Using MACE-MPA-0 in MACE 0.3.16, we look for the biaxial strain in the (0001) plane that brings the density of CoRu (P3m1) to 10.431 g/cm³, with a tolerance of 0.030 g/cm³. The available settings are limited to -2, -1, 0, +1 and +2 %.

The first run, at 0 %, gives 10.579 g/cm³. Our current value is too high, and stretching a crystal usually lowers its density. The search therefore moves to +2 %, which gives 10.291 g/cm³. A straight line through the last two runs reaches the target at about +1.0 %. The nearest setting available is +1 %, which gives 10.431 g/cm³. This is close enough to the target, and no further runs are needed.

To close this part, the table below shows each of the runs in turn, in the order they were made.

| strain (%) | density (g/cm³) |
|---|---|
| 0 | 10.579 |
| 2 | 10.291 |
| 1 | 10.431 |